We are given 11 crystals of space group R-3m. We look for one whose density equals 22.34 g/cm³ to within 0.60 g/cm³. Each candidate is calculated separately with LDA in VASP.

We already have the mean atomic mass for each crystal. It is shown in the table.

```
candidate  mean atomic mass (u)
CsSe2N                     76.2
SrMg                       56.0
NaHF2                      15.5
NiO2                       30.2
PdPt                      150.8
LuTlSe2                   134.3
Li5Zn3                     28.9
Nb5Pd3                     98.0
Sn                        118.7
Ge                         72.6
Pt5Ir3                    194.0
```

Among crystals of space group R-3m, a higher mean atomic mass mostly goes with a higher density. This is known from earlier results. It helps us choose the next candidate.

The search begins with Ge, which gives 5.45 g/cm³. That value is too low. A higher mean atomic mass should help, so we try PdPt (150.8 u). The result is 17.34 g/cm³. The linear estimate gives a mean atomic mass of 183.7 u. The best match left is Pt5Ir3, at 194.0 u. The calculation gives 22.26 g/cm³. The result agrees with the target 22.34 g/cm³ within the tolerance. The search ends with this crystal after three runs.